## Search over biaxial strain in the (001) plane for a target volume per atom in SrRuO3 (I4/mcm)

This section determines the biaxial strain in the (001) plane that gives SrRuO3 (I4/mcm) a volume per atom of 12.18 Å³, within 0.05 Å³, from r2SCAN calculations in VASP. The available settings are limited to -3, -1.5, 0, +1.5 and +3 %.

The first run, at -1.5 %, gives 11.97 Å³. So far the result is too low. From physics, stretching a crystal usually gives it more volume. This points to 0 %, and the run gives 12.19 Å³. The search therefore ends after two runs, since the result falls within the tolerance. We interpolate between the calculated points and find that exactly 12.18 Å³ lies near -0.07 %.